### Number of layers as a control parameter for the electron affinity of LiHO (P4/nmm)

Calculations at the HSE06@PBE level with GPAW were used to find the number of layers for which the electron affinity of LiHO (P4/nmm) equals 0.947 eV to within 0.006 eV. All calculations were performed on geometries previously relaxed with r2SCAN+D3(BJ). No runs are possible at settings other than 1, 2, 3 and 5 layers.

At 2 layers, a value of 0.859 eV was obtained.

The value was too low. To establish the direction of the change, a further run was carried out at 5 layers, which gave 0.823 eV.

As the last step had been taken in the wrong direction, the setting was changed to 1 layer on the opposite side, where 0.946 eV was obtained.

With this value, the target is reproduced within the tolerance, and the search was terminated.